For GaAlN2 (P4/mmm), the question was at which strain along [001] under uniaxial stress its minimum direct gap would equal 1.893 eV, within 0.010 eV. It was answered with PBE calculations run in VASP. The calculations could be set up only at the following settings: -3, -2, -1 and 0 %.

The first calculation was done at 0 % and gave 2.028 eV. Starting from an extreme setting gave a value that was too high. With every remaining setting on one side, -1 % was tried next, and the result was 1.965 eV. The straight line through the two latest points met the target at about -2.1 %. At -2 %, the nearest available setting, the result was 1.899 eV. Since this lay within the tolerance, the search was complete.